The strain along [100] under uniaxial stress at which HfSi2N4 (Cc) reaches a given density

For HfSi2N4 (Cc), the question is which strain along [100] under uniaxial stress brings the density to 6.54 g/cm³, within 0.01 g/cm³. Runs with PET-OMAD-S in UPET settle it. Calculations are available only at the following settings: -3.6, -2.4, -1.2 and 0 %.

We begin at -3.6 % and obtain 6.64 g/cm³.

It helps here to recall that stretching a crystal usually lowers its density. The value obtained so far is too high, so the next run uses -1.2 %, on the side this indicates, and yields 6.55 g/cm³.

With this result inside the tolerance, the search is complete. It took two runs.